This search looks for the biaxial strain in the (0001) plane at which the density of MgCdSn2O6 (R3) comes to 6.502 g/cm³, within 0.007 g/cm³, using PBEsol in VASP 6.6.1. For this question, the workflow performs runs at -1, -0.5, 0, +0.5 and +1 % and at no intermediate setting.

At 0 %, the first calculation yields 6.434 g/cm³. The current result is too low, and stretching a crystal usually lowers its density. The next run therefore uses −0.5 % and yields 6.469 g/cm³. A linear estimate from the last two runs puts the target near −0.97 %. We run at −1 %, the closest available setting, and obtain 6.505 g/cm³. This value falls within the tolerance, and the search concludes.